# Screening crystals of space group P-4m2 for a target density

Objective: one of 12 crystals of space group P-4m2 with a density of 5.82 g/cm³, to within 0.20 g/cm³. Method: PBEsol in GPAW 26.7.0, one candidate per run. The mean atomic mass of each candidate is known beforehand and listed below.

\begin{tabular}{lr}
\hline
candidate & mean atomic mass (u) \\
\hline
Mg2TeS & 52 \\
AlBN2 & 16 \\
SnC3 & 39 \\
MgScGaC2 & 33 \\
ScZnTlC2 & 68 \\
ScZnInC2 & 50 \\
NiPd2IrGe2 & 102 \\
ScZnGaC2 & 41 \\
ZrHf2NbS8 & 66 \\
MgHgTe2 & 120 \\
Ti3Co8Mo & 59 \\
AlInB4As2P4 & 38 \\
\hline
\end{tabular}

Among crystals of space group P-4m2, previous calculations indicate that those with a higher mean atomic mass mostly have a higher density, which is used to select the next candidate.

The first calculation, for ScZnGaC2, yields 4.95 g/cm³.

The last value lies below the target. Moving to a higher mean atomic mass, ScZnInC2 (50 u) is calculated, and 5.52 g/cm³ is obtained.

The last two points, taken as linear, give a mean atomic mass of about 55 u for the target. The nearest remaining candidate, Mg2TeS with 52 u, gives 3.15 g/cm³.

Contrary to the rule, the result for Mg2TeS is further from the target. Mean atomic mass therefore does not fully control the result. Since the value is too low, ScZnTlC2 is chosen for its higher mean atomic mass of 68 u. Its result is 6.99 g/cm³.

A linear estimate in mean atomic mass gives about 63 u. The best match left is ZrHf2NbS8 (66 u), with 5.71 g/cm³.

As this result lies within tolerance of the target value, this crystal is the one sought.